The question addressed here is what pressure gives Zn4SeS3 (P3m1) a band gap of 1.562 eV, allowing a deviation of 0.010 eV. It is answered by calculations with WC in Quantum ESPRESSO 7.5. All calculations start from structures relaxed with PBEsol. Runs can be carried out at 0, 1.5, 3 and 4.5 GPa and at no other settings.

Starting at 0 GPa, the calculation returns 1.491 eV. With the first run at the outermost setting and its value too low, only settings on the opposite side are left to consider. The next run, at 3 GPa, gives 1.632 eV. The last two runs, joined by a straight line, point to approximately 1.5 GPa. At 1.5 GPa, the closest available setting, the value is 1.564 eV. This value meets the target within the tolerance, and the search is therefore complete.